**Reaching a target minimum optical phonon frequency for Mg (hcp) by varying the pressure**

This section asks which pressure gives Mg (hcp) a minimum optical phonon frequency of 135.37 cm⁻¹, within 0.40 cm⁻¹. Each run is a PET-OMAD-S calculation in UPET. We can run calculations at 0, 0.5, 1 and 2 GPa, and at no other settings.

We start at 0.5 GPa, which gives 129.31 cm⁻¹. This is too low, and a single run does not show which way to go, so a second run follows at 1 GPa. It gives 131.38 cm⁻¹.

A linear estimate through the two most recent results points to about 1.96 GPa. At 2 GPa, the nearest setting available, we get 135.20 cm⁻¹. That is within the tolerance, so the search stops here.